### Tuning the surface energy of Fe (bcc) by thickness of a film with (001) faces

At which thickness of a film with (001) faces does the surface energy of Fe (bcc) equal 2.623 J/m², within 0.005 J/m²? The question is answered by PBE calculations in FLEUR. Calculations can be carried out only at the following settings: 4.3, 9.9, 15.6 and 21.3 Å.

A first calculation at 9.9 Å gives a value of 2.589 J/m². The result falls short of the target, but one run does not indicate the direction of change. A second run at 4.3 Å gives 2.541 J/m². The last step went the wrong way, so the next run is made on the other side, at 15.6 Å. It gives 2.621 J/m². This satisfies the tolerance. In total the search comprised three runs.